# Steering As2Te3 (single layer) towards a target ionisation energy through the biaxial strain in its plane

We set out to find which biaxial strain in its plane gives As2Te3 (single layer) an ionisation energy of 5.172 eV, within 0.020 eV, by calculating with r2SCAN in VASP 6.6.1. The calculations can only be run at a fixed set of settings, however: 0, +1.2, +2.4 and +4.8 %.

Starting at 0 %, we obtain 4.848 eV. The search began at an extreme setting, and the result came out too low. That leaves settings on one side only. Trying +2.4 % next gives 5.033 eV. A straight line through the last two runs reaches the target at about +4.2 %. The nearest available setting is +4.8 %, which gives 5.172 eV. Close enough to the target of 5.172 eV, that result ends the search.